At which biaxial strain in the (0001) plane does the in-plane stress of MgZn2CdO4 (R3m) reach -1.314 GPa, within 0.300 GPa? We answer this with PBE calculations in VASP. In this exercise, calculations are limited to -1.5, -0.75, +0.75 and +1.5 %.

We start at -1.5 % and get -2.975 GPa. So far the value is too low. Since more stretching needs more tensile stress, the next run uses -0.75 %, which gives -1.474 GPa. That meets the target of -1.314 GPa within the tolerance, and the search ends.